# Tuning the lattice parameter a of BAs (wurtzite) by share of As replaced by P

We want to find the share of As replaced by P at which BAs (wurtzite) has a lattice parameter a of 3.2307 Å, within 0.0090 Å. The runs are done with HSE06, using the unnamed plane-wave code. The calculations are limited to a fixed set of settings, namely 0, 25, 50, 75 and 100 %, and no values in between are available.

At 0 %, the starting point, the result is 3.3579 Å. With the first run at one end of the range and its value too high, there is only one direction left to search. 50 % comes next and yields 3.2703 Å. Treating the last two runs as lying on a straight line, the target falls at about 73 %. At 75 %, the nearest available setting, we find 3.2266 Å. With 3.2266 Å at 75 %, the target is met. In total we needed three runs.